The task: find the share of P replaced by N at which TaNbP2 (C2) has a lattice parameter a of 4.20 Å, within 0.02 Å. We use LDA in SIESTA 5.4.2 for each run. Pick from 0, 33.3, 66.7, 83.3 and 100 %. Those are the only settings we can run.

We start at 0 %. The result is 4.67 Å. The first run sat at one end of the settings, and the value was too high. There is nowhere to go but the other way. So the next run uses 33.3 %, which gives 4.48 Å. The linear estimate from the last two runs is about 82 %. The nearest setting is 83.3 %. There we get 4.17 Å. One result at 33.3 % and one at 83.3 % bracket the target. So we go to 66.7 %, in between. It gives 4.26 Å. So no setting hits the target. The target, 4.20 Å, falls between the results for 66.7 % and 83.3 %, two neighbouring settings, but both miss by more than the tolerance. The best we have is 83.3 %, which gives 4.17 Å. A straight line between the two results would reach the target near 78 %.